At what pressure does CaTe (rock salt) reach a band gap of 1.907 eV, to within 0.005 eV? To find out, we run r2SCAN calculations in GPAW at several settings. Only the following settings are available for runs: 0, 0.5, 1 and 1.5 GPa.

The first run, at 0 GPa, gives 1.973 eV. With the first run at the end of the range already too high, every remaining candidate lies on one side. The workflow picks 1 GPa and obtains 1.907 eV. Since the value is within the tolerance, the workflow stops at this point.